## Using the pressure to bring the volume per atom of Ti2CO2 (I-4m2) to a wanted value

Problem: at which pressure does the volume per atom of Ti2CO2 (I-4m2) reach 11.835 Å³, within 0.100 Å³? We answer this with PBE calculations in VASP 6.6.1. Calculations are available only at the following settings: 0, 2, 4 and 8 GPa.

At 0 GPa, the first result is 14.265 Å³. Recall that pressure lowers the volume per atom. The value so far being too high, the next run takes 4 GPa, and the result is 12.426 Å³. Continuing in the same direction to 8 GPa gives 11.819 Å³. This is within the tolerance, so the search ends.

The table below lists every run described above, in the order in which it was made.

```
pressure (GPa)	volume per atom (Å³)
0	14.265
4	12.426
8	11.819
```